# Screening films that contain tin by their work function

Here we search 11 films that contain tin for one whose work function comes to 3.639 eV within 0.030 eV. Calculations with PBEsol in GPAW 26.7.0 are run for one candidate at a time.

The table below lists the mean nearest-neighbour distance for each candidate, taken from earlier calculations.

```
candidate	crystal structure	film	mean nearest-neighbour distance (Å)
ScSn3(0001)	P6_3/mmc	11.3 Å	3.091
BaSnPb2(0001)	–	8 Å, Pb at the surface	3.256
NiCuAgSn(110)	F-43m	6.5 Å	2.608
CuAuSnBi(11-20)	P3m1	6.5 Å	2.674
Cu2AuSn(100)	Ama2	6.5 Å	2.636
CdSn2As2(11-20)	R-3m	8.1 Å	2.691
Ag2PdSn(010)	P2_1/m	4.7 Å	2.726
Sn2PbSe3(11-20)	P-3m1	6.4 Å	2.878
AuSn(11-20)	NiAs type	6.5 Å	2.802
SnPbSe2(11-20)	R-3m	6.4 Å	2.885
Ni3Sn(0001)	P6_3/mmc	8.4 Å	2.512
```

For films that contain tin, earlier results show that the mean nearest-neighbour distance and the work function mostly move in opposite directions, so that a larger mean nearest-neighbour distance goes with a smaller work function. We used this trend to pick the next candidate.

The calculation for AuSn(11-20), the first candidate, gives 4.433 eV.

That is too high. The next candidate should have a larger mean nearest-neighbour distance, so we choose BaSnPb2(0001), with 3.256 Å, and obtain 3.630 eV.

This crystal fulfils the target of 3.639 eV. It is the one we were looking for, found after two runs.